At what share of Fe replaced by Ni does the mean nearest-neighbour distance of Fe3Bi3S8 (R-3m) equal 2.3682 Å to within 0.0050 Å? This is determined by PET-OMat-S calculations in UPET. Only the settings 0, 33.3, 66.7 and 100 % can be computed.

Run 1: at 33.3 %, result 2.4066 Å.

The value is above the target. To find which way the setting must move, a second run is made at 100 %, which gives 2.3561 Å.

The runs at 33.3 % and 100 % bracket the target, so 66.7 %, lying between them, is calculated next and gives 2.3676 Å.

The result lies within the tolerance, so the search ends here.

Exact 2.3682 Å: about 66.2 %, by interpolation between runs.